# Finding a target longitudinal speed of sound among crystals of space group R-3m

Among 9 crystals of space group R-3m, I searched for a longitudinal speed of sound of 5.0 km/s within 0.3 km/s, running PET-MAD-S 1.6 in UPET for one candidate at a time. Each candidate already has a calculated mean nearest-neighbour distance from earlier work. These are the values:

| candidate | mean nearest-neighbour distance (Å) |
|---|---|
| Sc3AlN4 | 2.176 |
| Sc3GaN4 | 2.199 |
| ZrTaSi2 | 2.589 |
| Sc3InN4 | 2.250 |
| Tl2BrCl | 3.253 |
| Cs2SnBr3Cl3 | 2.793 |
| Zr5SiN8 | 2.052 |
| Hf3MoC4 | 2.263 |
| Ta2AlC | 2.347 |

The choice is guided by earlier results for crystals of space group R-3m, where a larger mean nearest-neighbour distance mostly came with a lower longitudinal speed of sound.

I started with Sc3GaN4. Result: 8.8 km/s. Above target, so the next candidate has a larger mean nearest-neighbour distance: Cs2SnBr3Cl3 at 2.793 Å. It gives 2.2 km/s. A linear estimate through the last two runs gives about 2.541 Å in mean nearest-neighbour distance. The closest candidate not yet run is ZrTaSi2, at 2.589 Å. It gives 5.3 km/s. That is close enough to 5.0 km/s to be within the tolerance, so this crystal is the one sought.